Tuning the Fermi velocity of Mo (bcc) by biaxial strain in the (111) plane

This search concerned the biaxial strain in the (111) plane needed for Mo (bcc) to reach a Fermi velocity of 7.899 ×10⁵ m/s, within 0.008 ×10⁵ m/s. The Fermi velocity was calculated with LDA, using ABINIT 10.8.3. Before these calculations, the structures had been relaxed using r2SCAN. Runs were possible at -2.25, -1.5, -0.75 and 0 % and at no intermediate or further settings.

The first run, at −1.5 %, gave 7.954 ×10⁵ m/s.

The value lay above the target, but one run did not indicate the direction of change. A second run at −0.75 % gave 7.902 ×10⁵ m/s.

Since this fell within the tolerance, the search stopped after two runs.